**Tuning the band gap of Zr4HfO10 (I4/m) through the biaxial strain in the (100) plane**

At which biaxial strain in the (100) plane does the band gap of Zr4HfO10 (I4/m) come to 3.15 eV, within 0.01 eV? This question is answered here with PBE calculations in the unnamed code. Only the settings 0, +0.5, +1 and +1.5 % were available for the runs.

At 0 %, the first calculation gives 3.37 eV. Run one used an end setting and came out too high. That leaves settings on one side only. Next is +1 %, which gives 3.22 eV.

From a linear estimate based on the last two runs, the target should be reached at about +1.47 %. Running at the nearest available setting, +1.5 %, gives 3.15 eV. This meets the target of 3.15 eV within the tolerance, which brought the search to an end.